TaNb4N5 (Cm): matching a target volume per atom by adjusting the biaxial strain in the (001) plane

The question here is at which biaxial strain in the (001) plane the volume per atom of TaNb4N5 (Cm) reaches 11.10 Å³, within 0.05 Å³. We answer it with r2SCAN calculations in VASP 6.6.1. Runs can be done at -3, -1.5, 0, +1.5 and +3 %, but not at any setting in between or beyond.

The search begins at -1.5 %, with a result of 10.63 Å³.

The value we have is too low, and we know that stretching a crystal usually gives it more volume. That points us to 0 %. This run gives 10.85 Å³.

Drawing a straight line through the last two points puts the target near +1.7 %, so we run at +1.5 %, the closest setting available, and get 11.08 Å³.

This lies within the tolerance, and we stop here after three runs.

The table below lists every run described above, in the order in which they were made.

| strain (%) | volume per atom (Å³) |
|---|---|
| -1.5 | 10.63 |
| 0 | 10.85 |
| 1.5 | 11.08 |